I went looking among 15 films that contain palladium for one with a maximum atomic spin moment of 3.15 μB (tolerance 0.10 μB), running Quantum ESPRESSO 7.5 with PBEsol on one candidate after another. Earlier calculations give the density of states near the Fermi level for each candidate, as follows:

\begin{tabular}{lrrr}
\hline
candidate & crystal structure & film & DOS within 0.2 eV of the Fermi level (states/eV per atom) \\
\hline
Fe3Pd(110) & Fm-3m & 6.2 Å & 1.002 \\
CoNiPd(11-20) & P3m1 & 6.5 Å & 1.180 \\
Ni4PdPt(110) & – & 8 Å, Pd at the surface & 1.678 \\
Co3Pd(100) & Imm2 & 6.4 Å & 1.257 \\
CrCo2Pd3O6(010) & C2/m & 12.8 Å & 0.461 \\
Ni3PdPt2(100) & – & 8 Å, Pt at the surface & 1.495 \\
Fe2CoPd(001) & Cmcm & 6.1 Å & 0.981 \\
MnCoNiPd(110) & Pmm2 & 8.5 Å & 0.940 \\
Fe2Pd7(311) & – & 10 Å, Fe at the surface & 1.103 \\
Co5Pd2(110) & – & 9 Å, Pd at the surface & 1.063 \\
Co3Pd2(110) & I4/mmm & 3.7 Å & 1.296 \\
FePd(110) & P4/mmm & 7.6 Å & 0.974 \\
NiPd(11-20) & WC type & 5.3 Å & 1.706 \\
Co6Pd(100) & C2/m & 11.8 Å & 1.163 \\
Ni5Pd2(100) & C2/m & 4.0 Å & 2.113 \\
\hline
\end{tabular}

The choice was guided by earlier results on films that contain palladium: those with a higher density of states near the Fermi level mostly have a smaller maximum atomic spin moment.

1. The first candidate was Fe3Pd(110). Its maximum atomic spin moment is 2.99 μB.
2. As the last result was too low, the search moved to a lower density of states near the Fermi level and took FePd(110) (0.974 states/eV per atom), giving 3.13 μB.

So this one fits, and I did not need to look further.